The aim is to identify the strain along [1-100] under uniaxial stress for which the Fermi velocity of Ru (hcp) equals 8.03 ×10⁵ m/s to within 0.02 ×10⁵ m/s. This is addressed by calculations with the unnamed code at the HSE06 level. Runs are possible at 0, +1.2, +2.4 and +3.6 % only, and no other settings were considered.

The initial run is performed at 0 % and gives 8.12 ×10⁵ m/s. With the first run placed at the extreme setting and its value too high, all remaining candidates lay on one side. Of these, +1.2 % was calculated next and yielded 8.03 ×10⁵ m/s. Since the deviation from 8.03 ×10⁵ m/s is within the tolerance, this setting was accepted and the search was terminated after two runs.